### Screening of films that contain strontium by ionisation energy

Among 8 films that contain strontium, the aim is to find one whose ionisation energy equals 4.872 eV to within 0.100 eV. Candidates are calculated one after another with LDA in SIESTA 5.4.2. The crystal structures used in these calculations had previously been relaxed with PBEsol.

The table below lists the band gap of every candidate, taken from earlier calculations.

```
candidate         crystal structure    film  band gap (eV)
SrHfO3(100)                    Pnma  11.5 Å           3.78
Sr2ZrHfO6(100)                 I4/m  11.5 Å           3.78
Sr2ZrHfN4(010)                 C2/m   8.3 Å           0.34
Sr2MgWO6(100)                  I4/m   5.6 Å           2.57
Sr2ScVO6(100)                  I4/m   5.5 Å           2.04
BaSrZnAs2(11-20)               P3m1   6.6 Å           0.97
SrNiO2(001)                    Cmcm   7.4 Å           0.15
BaSrCuO3(010)                  Imm2   8.1 Å           0.60
```

Earlier results for films that contain strontium show that those with a larger band gap mostly have a higher ionisation energy. This guides the choice of candidates. The calculation for SrNiO2(001), taken first, yields 3.225 eV. Too low a value calls for a larger band gap, so Sr2MgWO6(100) (2.57 eV) follows. It gives 4.899 eV. This crystal matches the target 4.872 eV, so the search stops here after two runs.